This section looks for a minimum direct gap of 1.33 eV, to within 0.08 eV, among 12 crystals of space group P3m1. The minimum direct gap of each candidate is computed separately with LDA in VASP 6.6.1.

The following table gives each candidate with its volume per atom, taken from earlier calculations.

| candidate | volume per atom (Å³) |
|---|---|
| B6Sb5P | 16.6 |
| ZnPbTeSe | 30.4 |
| MgZn3O4 | 11.5 |
| Zn3Te2Se | 25.3 |
| Al3BN4 | 9.2 |
| HfCdN2 | 13.1 |
| LuYGaN3 | 11.9 |
| ScInO3 | 11.3 |
| Si5Ge3 | 20.8 |
| SrGaSiH | 17.5 |
| Cd3Te2Se | 31.1 |
| AlGaIn6N8 | 13.9 |

For crystals of space group P3m1, earlier results indicate that the minimum direct gap is mostly smaller where the volume per atom is larger. The choice of candidates follows this.

For the first candidate, B6Sb5P, the minimum direct gap comes out as 0.65 eV. The result falls short of the target. The next candidate therefore has a smaller volume per atom: LuYGaN3 (11.9 Å³), which gives 1.74 eV. Joining the last two results by a straight line gives about 13.7 Å³ as the volume per atom for the target. AlGaIn6N8, with 13.9 Å³, is nearest among those left and gives 0.45 eV. A straight line through the last two results puts the target at a volume per atom of about 12.5 Å³. Of the remaining candidates, HfCdN2 comes nearest (13.1 Å³) and gives 1.29 eV. This crystal meets the target of 1.33 eV within the tolerance, and the search stops.